Goal: among 10 point defects in crystals that contain germanium, one with a gap between filled and empty levels of 2.561 eV, within 0.200 eV. The gap between filled and empty levels is calculated per candidate with HSE06 in VASP 6.6.1. The table below lists the distance to the site's neighbours of each candidate from earlier calculations.

| candidate | crystal structure | defect | mean distance to neighbours (Å) |
|---|---|---|---|
| GeN2 | Pa-3 | 12.5% F | 2.075 |
| GeO2 | rutile | 25% Pb | 2.091 |
| Ge2TeSe | – | 25% Br, sheet | 2.980 |
| Zr3GeO8 | I-42m | P-doped, cell of 24 atoms | 2.531 |
| MgGeO3 | R-3 | 16.7% S | 2.518 |
| In2Ge2O7 | C2/m | 25% Si | 1.637 |
| CdGeAs2 | I-42d | Sb-doped, cell of 40 atoms | 2.629 |
| Mg8SiGe3 | Pm-3m | P-doped, cell of 24 atoms | 2.775 |
| CuAgHgGeTe4 | I-4 | Cd-doped, cell of 40 atoms | 2.866 |
| MgCu2GeTe4 | I-42m | 12.5% As | 2.438 |

Earlier results for point defects in crystals that contain germanium suggest a rule. Those with a larger distance to the site's neighbours mostly show a smaller gap between filled and empty levels, and this steers the choice.

1. The search begins with Cd-doped CuAgHgGeTe4, which gives 0.461 eV.
2. The value is too low. MgCu2GeTe4 with 12.5% As, with a smaller distance to the site's neighbours of 2.438 Å, comes next and gives 0.000 eV.
3. The rule of thumb fails for MgCu2GeTe4 with 12.5% As, whose result moved away from the target. Since the distance to the site's neighbours is not the only factor, we keep searching. We need a higher value and therefore a smaller distance to the site's neighbours. The next candidate, GeN2 with 12.5% F (2.075 Å), yields 3.338 eV.
4. Drawing a straight line through the last two results gives a distance to the site's neighbours of about 2.159 Å for the target. Next, then, is GeO2 with 25% Pb (2.091 Å), with 2.491 eV.

This crystal meets the target of 2.561 eV, and the search stops here.